The goal is the biaxial strain in the (0001) plane at which MoTeSe (P-6m2) has a band gap of 0.475 eV, to within 0.020 eV. Each run uses LDA in SIESTA 5.4.2. Runs are possible only at -3, -2, -1 and 0 %.

At 0 %, the result is 0.587 eV. The result is too high, and the first run sat at the edge of the range. So only one direction is left. Running -1 % gives 0.485 eV. This meets the target, 0.475 eV, within the tolerance. The search took two runs.